Our aim was to locate the strain along [001] under uniaxial stress at which AlIn2N3 (I-4m2) has a band gap of 0.454 eV, allowing a deviation of 0.005 eV, and we did this through a series of LDA calculations in Quantum ESPRESSO 7.5. All calculations start from structures that had previously been relaxed with PBEsol. The set of settings we were able to run comprises 0, +1.2, +2.4 and +3.6 % and nothing else.

Our starting point was 0 %, where the calculation gave 0.484 eV.

After the first run, made at an extreme of the range, came out too high, the direction of the search was fixed, and the following run at +1.2 % produced 0.454 eV.

Since this is within the tolerance, the search was complete.